For SiSe2 (Ibam), the share of Se replaced by S is varied until the mean nearest-neighbour distance reaches 2.194 Å within 0.008 Å, with each run calculated by PBE+D3(BJ) in GPAW. At settings other than 0, 25, 50, 75 and 100 %, no runs could be done.

A first run at 75 % results in 2.171 Å. This is too low, and one run does not show which way to go, so a second run is made at 50 %. It gives 2.198 Å. This meets the target within the tolerance, which ended the search.